At which share of Ta replaced by V does the density of TaB (Cmcm) come to 10.428 g/cm³, within 0.400 g/cm³? Calculations with r2SCAN in VASP 6.6.1 answer this. Only the settings 0, 25, 50, 75 and 100 % can be run.

Starting at 100 %, the calculation gives 5.703 g/cm³.

The extreme setting used first gave a value below the target, so the search continues on one side only, with 50 %. The result is 10.324 g/cm³. The result meets the target of 10.428 g/cm³ within tolerance. The search ends after two runs.